Picking one of the crystals that contain scandium by its formation energy

Which of 12 crystals that contain scandium has a formation energy of -1.0463 eV/atom, within 0.1000 eV/atom? To find out, we calculate the formation energy for one candidate after another with PBE in VASP 6.6.1.

From previous calculations we already know the mean nearest-neighbour distance of each candidate. These values are listed here.

```
candidate	structure	mean nearest-neighbour distance (Å)
YScInN3	C2/m	2.302
Sc3Al2Ga2InO12	R3	1.960
ScVW	Imma	2.805
CuScO2	R3m	1.996
Sc2CuAg	Heusler	2.908
ScN	rock salt	2.259
Sc3AlN4	Cmmm	2.187
Y3ScAl6In2N12	P31m	1.978
ScAlP2	P3m1	2.430
Sc2GeSnO7	Cm	1.896
Lu2ScTl9	P-3m1	3.328
NaLiSc2O4	C2/m	2.172
```

Earlier results for crystals that contain scandium show that those with a larger mean nearest-neighbour distance mostly have a higher formation energy, and this guides which candidate to try next.

A first calculation for ScVW gives a formation energy of 0.1098 eV/atom. The target lies below this value. The next crystal should have a smaller mean nearest-neighbour distance, and ScN, at 2.259 Å, is chosen. Its result is -1.9175 eV/atom. A straight line through the last two results puts the target at a mean nearest-neighbour distance of about 2.494 Å. Of the remaining candidates, ScAlP2 comes nearest with 2.430 Å, and it gives -0.7413 eV/atom. From a straight line through the previous two points, the target should correspond to a mean nearest-neighbour distance near 2.386 Å. YScInN3, with 2.302 Å, is the closest candidate left and comes out at -1.0703 eV/atom. The calculation for YScInN3 gives -1.0703 eV/atom, which meets the target of -1.0463 eV/atom. In total, four runs were needed.